Elastic constant C13 among crystals of two elements

Calculations with PET-OMat-S in UPET 0.3.1 are made, one candidate after another, to find which of 10 crystals of two elements reaches an elastic constant C13 of 217.98 GPa within 6.00 GPa.

Previous calculations have established the volume per atom of all candidates. The values are collected in the table that follows.

| candidate | structure | volume per atom (Å³) |
|---|---|---|
| MnNi | CsCl type | 12.35 |
| MnHg3 | P4/mmm | 21.49 |
| NiRu7 | P4/mmm | 13.85 |
| CoAg | NiAs type | 14.53 |
| Al7Ag | R-3m | 16.57 |
| Ni2Rh | CdI2 type | 12.12 |
| CuSi2 | I4/mcm | 14.04 |
| CuIr2 | I4/mcm | 13.90 |
| TaSe4 | P4/mcc | 22.85 |
| MoN | P6_3/mmc | 10.09 |

For crystals of two elements, previous results indicate that the elastic constant C13 is mostly lower where the volume per atom is larger. The choice of the next candidate is based on this trend.

Starting with CuSi2, one obtains an elastic constant C13 of 78.43 GPa.

Being too low, this result points to a crystal with a smaller volume per atom. The choice falls on MoN (10.09 Å³), which yields 216.15 GPa.

The search thus ends with this crystal, whose value matches the target of 217.98 GPa within the tolerance.